Setting the band gap of AlGaO3 (R3c) by varying the biaxial strain in the (0001) plane

The question is which biaxial strain in the (0001) plane gives AlGaO3 (R3c) a band gap of 6.166 eV, with a tolerance of 0.030 eV. GLLB-SC calculations in GPAW settle it. Before these calculations, all structures had been relaxed with PBE. Only the settings -1.6, -0.8, 0, +0.8 and +1.6 % are available for calculation, and no values in between can be run.

Starting at +0.8 %, the result is 5.898 eV. Too low, but the direction is not yet clear from a single run. A second run at -0.8 % gives 6.184 eV. Since the result is within the tolerance, the search ends. Between the runs, interpolation puts exactly 6.166 eV at about -0.699 %.